For BaMnAsP (I4/mmm), we look for the pressure that gives a lattice parameter a of 3.8647 Å (within 0.0020 Å). Calculations with MACE-MPA-0 in MACE 0.3.16 will tell us. We can only run the calculation at a fixed set of settings. These are 0, 0.5, 1 and 2 GPa.

Run one, at 0 GPa, gives 3.8957 Å. Physics tells us that pressure usually shortens the lattice parameters. The value is too high, so we step to 0.5 GPa. The result is 3.8876 Å.

From a straight line through the last two results, we expect the target near 1.91 GPa. The nearest setting on offer is 2 GPa. There we get 3.8641 Å. This is within the tolerance, and the search ends. In total we made three runs.